Calculations with PBE in CP2K were made, one candidate at a time, to find which of 14 crystals of space group Cm that contain nitrogen reached a band gap of 2.34 eV, within 0.10 eV. Prior to these calculations, PBEsol had been used to relax the crystal structures. For all candidates, the mean atomic mass had already been established. It is listed below.

```
candidate     mean atomic mass (u)
YSc3Ga2N6                     37.3
AlGa3P2N2                     40.8
HfMo2N3                       68.7
Al3Ga5N8                      33.9
Hf2Ti2NbN5                    61.6
Y3Al2GaIn2N8                  45.8
Y3AlGa2In2N8                  48.4
TiRuCN                        43.7
Zr2Hf3C4N                     78.0
Al3InN4                       31.5
MgHfAl4N6                     32.9
YSc2AlGaN5                    34.6
Zr3HfTiN5                     57.0
YAlGaN3                       37.9
```

Among crystals of space group Cm that contain nitrogen, earlier results had shown that a higher mean atomic mass was mostly accompanied by a smaller band gap. I used this to choose the next candidate.

The first candidate was Al3Ga5N8, whose band gap came out as 2.68 eV.

This was too high, so a crystal with a higher mean atomic mass was tried next: YAlGaN3, with a mean atomic mass of 37.9 u. It gave 2.41 eV.

With this result the crystal being looked for had been found, after two runs.